## The volume per atom of Co2SiO4 (spinel) and the biaxial strain in the (110) plane that delivers it

At what biaxial strain in the (110) plane does the volume per atom of Co2SiO4 (spinel) reach 10.13 Å³, to within 0.02 Å³? Calculations with PET-OMat-S in UPET 0.3.1 answer the question. The calculations can only be run at a fixed set of settings, however: 0, +0.8, +1.6 and +2.4 %.

At +1.6 %, the starting point, the result is 10.03 Å³. So far the value is too low. Since stretching a crystal usually gives it more volume, the next setting to try is +2.4 %, which gives 10.13 Å³. That is within the tolerance, so the search stops here.